The strain along [110] under uniaxial stress needed for a set Fermi velocity of Ta (bcc)

Search over strain along [110] under uniaxial stress for Ta (bcc), target Fermi velocity 5.687 ×10⁵ m/s within 0.007 ×10⁵ m/s, using BLYP in SIESTA 5.4.2. Settings other than 0, +0.8, +1.6 and +2.4 % cannot be run.

Start at 0 %, giving 5.725 ×10⁵ m/s. Since the first run already sat at an end of the range and came out too high, the search can only move the other way. +0.8 % gives 5.691 ×10⁵ m/s. The target of 5.687 ×10⁵ m/s is met within tolerance, so the search stops here.